Which of 13 crystals of space group P-6m2 that contain silicon has a Young's modulus of 142.97 GPa, within 7.00 GPa? We answer this one candidate at a time. Each calculation uses MACE-MPA-0 in MACE.

From earlier calculations we have the following mean nearest-neighbour distances.

```json
[
  {"candidate": "NdMn6SiGe5", "mean nearest-neighbour distance (Å)": 2.5556},
  {"candidate": "HfCo6Si3Ge3", "mean nearest-neighbour distance (Å)": 2.3996},
  {"candidate": "HfTa6SiC4", "mean nearest-neighbour distance (Å)": 2.3057},
  {"candidate": "Ni2Pt2SiGe", "mean nearest-neighbour distance (Å)": 2.4658},
  {"candidate": "Al6SiGe", "mean nearest-neighbour distance (Å)": 2.8028},
  {"candidate": "Ni2Ir2SiGe", "mean nearest-neighbour distance (Å)": 2.4272},
  {"candidate": "ScCo4Si", "mean nearest-neighbour distance (Å)": 2.4253},
  {"candidate": "ZrTa6SiC4", "mean nearest-neighbour distance (Å)": 2.3045},
  {"candidate": "HfCo6Si2Ge4", "mean nearest-neighbour distance (Å)": 2.4040},
  {"candidate": "NiPdRu2Si2", "mean nearest-neighbour distance (Å)": 2.4245},
  {"candidate": "ZrFe6Si5Ge", "mean nearest-neighbour distance (Å)": 2.4165},
  {"candidate": "TiTa6SiC4", "mean nearest-neighbour distance (Å)": 2.2925},
  {"candidate": "Ru7Si4", "mean nearest-neighbour distance (Å)": 2.4171}
]
```

Among crystals of space group P-6m2 that contain silicon, a larger mean nearest-neighbour distance mostly goes with a lower Young's modulus. Earlier results show this. We use it to pick the next candidate. The first calculation is for NiPdRu2Si2. It yields 112.25 GPa. The value falls short of the target. We pick a smaller mean nearest-neighbour distance. HfCo6Si2Ge4 has 2.4040 Å and yields 238.90 GPa. The value is too high. We choose Ru7Si4, whose mean nearest-neighbour distance is larger, at 2.4171 Å. It returns 142.33 GPa. That is the crystal we wanted. The search took three runs.